Calculations at the PBEsol level in VASP are used here to find at which biaxial strain in the (100) plane the strain normal to the plane of PtReTe2S2 (Imm2) equals -0.9 %, within 0.1 %. We can run the calculations at -2, -1, +1 and +2 %, and at no other settings.

Starting at +1 %, the calculation gives -0.4 %. So far the result is too high. It is known that a crystal that is stretched in a plane usually gets thinner across it. Following this, the search moves to +2 % and obtains -0.8 %. Here the result falls within the tolerance around the target -0.9 %, and the search ends.